## Which of the crystals that contain zinc has the wanted bulk modulus

Target: a bulk modulus of 53 GPa, within 2 GPa, among 12 crystals that contain zinc. Candidates are computed in turn with PET-OMat-S+D3(BJ) in UPET 0.3.1. Earlier calculations already provide the mean nearest-neighbour distances of the candidates, shown here:

\begin{tabular}{lrr}
\hline
candidate & structure & mean nearest-neighbour distance (Å) \\
\hline
ZnHg2Te3 & I-4m2 & 2.744 \\
MgZn3Be2Se6 & P31m & 2.329 \\
Sc2Zn2S5 & P-3m1 & 2.497 \\
ZnHgI4 & P-4m2 & 2.738 \\
Zn3HgSeS3 & R3m & 2.384 \\
Mg2Zn2Br3Cl5 & P1 & 2.518 \\
Zn2TeSe & Pm & 2.500 \\
Cs2CaZnBr6 & Fm-3m & 2.901 \\
Mg4Zn4Te7Se & Pm & 2.645 \\
ZnSnS3 & P3m1 & 2.446 \\
Zn10Te3SeS6 & P1 & 2.386 \\
MnZnTe2 & Cm & 2.655 \\
\hline
\end{tabular}

Among crystals that contain zinc, those whose mean nearest-neighbour distance is larger have mostly shown a lower bulk modulus in earlier results. The search uses this as a guide. Mg4Zn4Te7Se comes first. Its bulk modulus is 42 GPa. Since the result falls short of the target, the next candidate is chosen with a smaller mean nearest-neighbour distance. This is Mg2Zn2Br3Cl5, with a mean nearest-neighbour distance of 2.518 Å, and its calculation yields 23 GPa. Mg2Zn2Br3Cl5 breaks the rule of thumb and moves away from the target. Since mean nearest-neighbour distance is not all that counts, the search goes on. To go up, the next choice is MgZn3Be2Se6, whose mean nearest-neighbour distance of 2.329 Å is smaller. It gives 65 GPa. From the last two results, a straight line points to a mean nearest-neighbour distance near 2.383 Å. Zn3HgSeS3 is nearest among those left, with 2.384 Å, and gives 67 GPa. Moving away from the target, Zn3HgSeS3 shows that mean nearest-neighbour distance is not the only factor. The search goes on. To come down, the next choice is Zn2TeSe, whose mean nearest-neighbour distance of 2.500 Å is larger. It gives 54 GPa. This crystal fits the target, so the search stops here.